Using PBEsol in SIESTA, the pressure was adjusted from run to run to bring the minimum direct gap of SrZrAl2O6 (R32) to 3.63 eV, within 0.01 eV. The available settings are limited to 0, 4, 8 and 16 GPa.

Starting at 16 GPa, the value obtained is 3.68 eV. The first run used a setting at one end of the available range, and its value was too high. Only settings on one side therefore remain, and the next is 4 GPa, which gives 3.60 eV. The last two runs, joined by a straight line, point to about 8.5 GPa. Taking the nearest available setting, 8 GPa, gives 3.63 eV. As this is close enough to the target of 3.63 eV, no further runs were needed.